Out of 12 crystals that contain potassium, we look for one with a band gap of 2.1 eV, within 0.2 eV, and compute the band gap one candidate at a time with LDA in VASP. Before these calculations, we relax the crystal structures with a different method, r2SCAN.

The mean atomic mass is known for each crystal, and we list it below:

| candidate | mean atomic mass (u) |
|---|---|
| KInP2S7 (C2) | 40.0 |
| KCSN (Pbcm) | 24.3 |
| K2TaBiO6 (Fm-3m) | 56.4 |
| KCl (CsCl type) | 37.3 |
| K4MgAsP (R3m) | 40.9 |
| KNi2Se2 (I4/mmm) | 62.9 |
| K2BiSbO4 (C2) | 59.1 |
| KLiNb2O6 (R3m) | 32.8 |
| K2TaCl6 (Fm-3m) | 52.4 |
| K2TiF6 (P-3m1) | 26.7 |
| KBiS2 (R-3m) | 78.0 |
| K3MgCd2F9 (P-3m1) | 35.8 |

Here the mean atomic mass helps us. For crystals that contain potassium, earlier results show that a higher mean atomic mass mostly means a smaller band gap, so we pick candidates accordingly.

We start with K2TaCl6, and its band gap comes out at 0.0 eV. That is too low, so we pick a crystal with a lower mean atomic mass: KLiNb2O6, at 32.8 u, which gives 2.1 eV. So this is the crystal we are looking for, and we stop after two runs.